The density of states near the Fermi level of MoC (NiAs type) depends on the thickness of a film with (10-10) faces. The setting at which it reaches 0.763 states/eV per atom, within 0.020 states/eV per atom, is located here by calculations with PBE in VASP. The available settings are restricted to 5, 7.6, 10.1 and 12.6 Å, and no intermediate values can be computed.

Starting at 12.6 Å, one obtains 0.389 states/eV per atom. The next run uses 10.1 Å and gives 0.407 states/eV per atom. It was chosen because the first run, at a setting at one end of the range, had given a value that was too low, which left only settings on one side. The previous step was in the correct direction but insufficient. Continuing to 7.6 Å gives 0.411 states/eV per atom. The last step went in the right direction but not far enough. The next run, at 5 Å, gives 0.763 states/eV per atom. The deviation from the target is within the tolerance, and the search ends here.